The question: at which pressure does the volume per atom of B6PN5 (P-62m) reach 8.473 Å³, within 0.070 Å³? We answer it with GFN1-xTB calculations in tblite. Only 0, 1.5, 3, 4.5 and 6 GPa can be used as settings.

At 0 GPa, the first run gives 9.861 Å³. The value so far is too high. Since pressure lowers the volume per atom, the next setting is 1.5 GPa. It gives 9.287 Å³. Draw a straight line through the last two points. It hits the target near 3.6 GPa. The next run is at 3 GPa and gives 8.952 Å³.

From the last two runs, a linear estimate gives about 5.1 GPa. The closest setting we can use is 4.5 GPa. This gives 8.707 Å³. The linear estimate from the last two runs is about 5.9 GPa. We take 6 GPa, the closest available setting. The result is 8.513 Å³. The tolerance is met, and no further run is needed.